The 14 candidates are crystals that contain indium, and the aim is a band gap of 4.1 eV within 0.1 eV. Calculations use HSE06 in VASP, one candidate per run.

Earlier calculations give the following values of volume per atom for the candidates.

```
candidate,structure,volume per atom (Å³)
In6AsN5,P31m,17.1
Na4InBH8Cl2O8,P-4m2,11.9
InN,zinc blende,15.5
Al2InSi3C3N3,P31m,11.0
Al3InAs4,Pmm2,24.1
ScAlIn2N4,Cmmm,11.2
InCuTeS,Cc,25.8
AlIn3Ag4Se8,C2,27.3
ScInAg2S4,I-4,24.6
Al3GaIn6P10,C2,23.4
In2CuSbSe2,I-4m2,28.1
GaInAg2O4,P2/c,13.4
InCd2CuS4,I-42m,23.6
Ga2In3P5,I-4m2,23.5
```

The choice was guided by earlier results for crystals that contain indium: where the volume per atom is larger, the band gap is mostly smaller.

A first calculation, for GaInAg2O4, gives 1.8 eV. Since the last value falls short of the target, a candidate with a smaller volume per atom is chosen. Al2InSi3C3N3 (11.0 Å³) gives 4.1 eV. The target of 4.1 eV is met by this crystal. The search is complete after two runs.